For Al2BAs3 (I-4m2), the biaxial strain in the (110) plane is sought at which the mean nearest-neighbour distance comes to 2.2882 Å, with a tolerance of 0.0008 Å. Each run is a PBEsol+D3(BJ) calculation in SIESTA. Calculations are available only at -1.5, -1, -0.5 and 0 %.

A first calculation at -0.5 % yields 2.2898 Å. So far the value is too high. It is known that stretching a crystal usually moves its atoms apart. The next run accordingly used -1 % and obtained 2.2860 Å. The neighbouring settings -1 % and -0.5 % give results on either side of 2.2882 Å, both outside the tolerance. No setting in the search satisfies it. The best available is -0.5 %, with 2.2898 Å, while a linear estimate puts the target at about -0.71 %.